Determination of the share of S replaced by Se that gave BaAg2GeS4 (I-42m) the wanted lattice parameter a

The task was to find the share of S replaced by Se at which the lattice parameter a of BaAg2GeS4 (I-42m) reached 6.96 Å, within 0.02 Å. This was determined with PBEsol calculations in VASP. Runs were possible only at 0, 25, 50, 75 and 100 %.

The starting point was 100 %. The result was 7.06 Å. The initial setting was at one end of the range, and the result was too high. All remaining candidates lay on one side of it. The next run used 50 % and gave 6.90 Å. A straight line through the last two runs reached the target at about 69 %. The nearest available setting was 75 %, which gave 6.97 Å. The result met the target of 6.96 Å within the tolerance, so no further runs were made.